**Finding the strain along [0001] under uniaxial stress that gives ZnO (wurtzite) a chosen transverse strain**

The strain along [0001] under uniaxial stress is varied until the transverse strain of ZnO (wurtzite), calculated with PET-OMAD-S+D3(BJ) in UPET, lies within 0.07 % of -0.68 %. The choice is limited to -2, -1, +1 and +2 %, since runs are possible only there.

The first result, at -2 %, is 0.70 %.

The value so far is too high. Since a crystal that is stretched in one direction usually shrinks across it, the next setting is +1 %, which gives -0.35 %.

Through the last two results, a straight line meets the target at about +1.9 %, so the next run is at +2 %. It gives -0.70 %.

This meets the target of -0.68 % within the tolerance after three runs.